### Searching crystals with the zinc-blende structure for a wanted maximum zone-centre phonon frequency without LO shift

We're looking through 9 crystals with the zinc-blende structure for a maximum zone-centre phonon frequency without LO shift of 226.2 cm⁻¹, with a tolerance of 20.0 cm⁻¹. The maximum zone-centre phonon frequency without LO shift of each candidate is calculated with LDA in SIESTA as we go. The table below lists the bulk modulus of each candidate, known from earlier calculations.

| candidate | bulk modulus (GPa) |
|---|---|
| GaP | 87.3 |
| HfC | 178.2 |
| SnC | 131.4 |
| AlSb | 56.1 |
| ZnTe | 54.0 |
| GeSn | 55.1 |
| MgS | 58.4 |
| NbC | 229.7 |
| MoC | 265.4 |

Because earlier results for crystals with the zinc-blende structure show a higher bulk modulus mostly paired with a higher maximum zone-centre phonon frequency without LO shift, the bulk modulus guides which candidate to try.

Starting with ZnTe, we get a maximum zone-centre phonon frequency without LO shift of 194.1 cm⁻¹.

The result lies below the target. The next candidate therefore has a higher bulk modulus, namely MgS at 58.4 GPa, and gives 348.6 cm⁻¹.

The value is too high. A crystal with a lower bulk modulus is taken next, GeSn (55.1 GPa), and gives 238.3 cm⁻¹.

So the search is over, since this crystal is the one being looked for.